# Matching a desired mean nearest-neighbour distance within a set of crystals that contain tin

The question here is which of 13 crystals that contain tin has a mean nearest-neighbour distance of 2.3830 Å, to within 0.0200 Å. I calculated the mean nearest-neighbour distance of the candidates one after another with PBEsol, using GPAW 26.7.0.

The table below gives the known mean atomic mass of every candidate.

| candidate | mean atomic mass (u) |
|---|---|
| Ag2PdSn (Pm) | 110.22 |
| MnNi6Sn (Fm-3m) | 65.73 |
| Si10Ge5Sn (P1) | 47.67 |
| Si5Ge6Sn (P-4m2) | 57.91 |
| Li2CdSi2Sn (R3m) | 50.20 |
| CoAgAu2Sn4 (P2/m) | 129.45 |
| Cu5Sn (R32) | 72.74 |
| Sn2Pb2SeS3 (Pm) | 103.37 |
| Si5Ge4Sn3 (P3m1) | 65.59 |
| ZrFe2Sn2 (I4/mmm) | 88.07 |
| SnSb3 (R-3m) | 121.00 |
| CsRbSnI6 (P4_2/mmc) | 122.05 |
| LiAgPtSn (F-43m) | 107.15 |

Earlier results for crystals that contain tin show that those with a higher mean atomic mass mostly have a larger mean nearest-neighbour distance. I used this trend to guide the choice of candidates. My first calculation was for Li2CdSi2Sn, giving 2.6046 Å. The result lies above the target, which calls for a lower mean atomic mass. I took Si10Ge5Sn, at 47.67 u, and its calculation gave 2.3802 Å. This crystal is therefore the one I was looking for.